# Fermi velocity of AlRu (CsCl type) as a function of biaxial strain in the (110) plane

Calculations with LDA in VASP 6.6.1 were used to determine the biaxial strain in the (110) plane at which the Fermi velocity of AlRu (CsCl type) reaches 5.852 ×10⁵ m/s, within 0.010 ×10⁵ m/s. No settings other than -1.5, -0.75, 0, +0.75 and +1.5 % were considered in the calculations.

At -1.5 %, the first run yields 5.913 ×10⁵ m/s. The extreme setting used first gave too high a value. Consequently, only the settings on one side were left to be tried, and the run with 0 % followed, yielding 5.806 ×10⁵ m/s. A linear estimate through the last two results gives about -0.64 %. The closest available setting, -0.75 %, is used next and yields 5.858 ×10⁵ m/s. The target 5.852 ×10⁵ m/s is thereby reached within the tolerance, and no further runs were made.